The aim is to identify which of 11 crystals of space group P3m1 has an elastic constant C33 of 124.25 GPa, within 10.00 GPa. The elastic constant C33 is calculated for one candidate at a time, using MACE-MPA-0 in MACE 0.3.16.

The table below lists the previously calculated mean nearest-neighbour distance for each of the candidates.

| candidate | mean nearest-neighbour distance (Å) |
|---|---|
| LaEuO3 | 2.400 |
| Zn5HgSe3S3 | 2.428 |
| Si3Sn | 2.436 |
| Si4GeC5 | 1.909 |
| Y6AlGaN8 | 2.064 |
| Hg2SeS | 2.633 |
| MgSiAs2 | 2.412 |
| Zn3SiSe | 2.467 |
| In2BAsP2 | 2.323 |
| ZrTiNbN3 | 2.193 |
| Zn2SeS | 2.395 |

The selection of candidates is guided by earlier results for crystals of space group P3m1, in which a larger mean nearest-neighbour distance mostly goes with a lower elastic constant C33.

The first candidate is Zn5HgSe3S3, whose elastic constant C33 comes out as 111.96 GPa. This is too low, so a crystal with a smaller mean nearest-neighbour distance is chosen next: MgSiAs2, with a mean nearest-neighbour distance of 2.412 Å. It gives 109.56 GPa. Against the expected trend, MgSiAs2 lies further from the target than before. The mean nearest-neighbour distance evidently does not determine the result alone, and the search proceeds. Being below the target, this result points to a crystal with a smaller mean nearest-neighbour distance. Zn2SeS, whose mean nearest-neighbour distance is 2.395 Å, gives 123.67 GPa. With this result the search is complete after three runs. The crystal matches 124.25 GPa within the tolerance.